# Search for the pressure that yields a target mean nearest-neighbour distance in C (diamond)

This search addresses the pressure at which C (diamond) attains a mean nearest-neighbour distance of 1.5266 Å (tolerance 0.0010 Å), using ABINIT at the LDA level. No settings other than 0, 5, 10, 15 and 20 GPa were available for the calculations.

A value of 1.5319 Å results from the initial calculation at 0 GPa. The current value was too high. Given that pressure usually brings the atoms closer together, a run at 10 GPa was carried out, and 1.5213 Å was found.

Linear estimation based on the last two runs gives a setting of about 5.0 GPa. The run at 5 GPa, the closest available, results in 1.5265 Å. The target of 1.5266 Å is thus met within the tolerance, and no further runs were required.

The calculations described above are collected below, ordered as they were performed.

\begin{tabular}{lr}
\hline
pressure (GPa) & mean nearest-neighbour distance (Å) \\
\hline
0 & 1.5319 \\
10 & 1.5213 \\
5 & 1.5265 \\
\hline
\end{tabular}